Which of the crystals with the Heusler structure has the wanted elastic constant C11

We search 14 crystals with the Heusler structure for an elastic constant C11 of 80 GPa, within 10 GPa. Candidates are calculated one by one with r2SCAN in GPAW.

Earlier calculations give the mean nearest-neighbour distance of each candidate:

| candidate | mean nearest-neighbour distance (Å) |
|---|---|
| LiInAg2 | 2.85 |
| LiRu2W | 2.60 |
| Cs2BrCl | 3.67 |
| LiIn2Rh | 2.80 |
| LiPd2Sb | 2.74 |
| LiGa2Au | 2.74 |
| LiMgPd2 | 2.66 |
| LiAl2Rh | 2.60 |
| MnCo2Ge | 2.47 |
| LiPd2Ge | 2.61 |
| LiIr2Si | 2.51 |
| LiGa2Rh | 2.61 |
| MnPd2Sn | 2.77 |
| NbAlRu2 | 2.67 |

For crystals with the Heusler structure, earlier results show that a larger mean nearest-neighbour distance mostly goes with a lower elastic constant C11. This guides the choice.

The first candidate is LiMgPd2. Its elastic constant C11 comes out as 125 GPa. We need to come down, so we choose LiPd2Sb, whose mean nearest-neighbour distance is larger, at 2.74 Å. This gives 129 GPa. The result for LiPd2Sb moved away from the target, against the rule of thumb. So mean nearest-neighbour distance is not all that counts. The search goes on. We need to come down, so we choose LiInAg2, whose mean nearest-neighbour distance is larger, at 2.85 Å. This gives 78 GPa. So this crystal is the one. The search took three runs.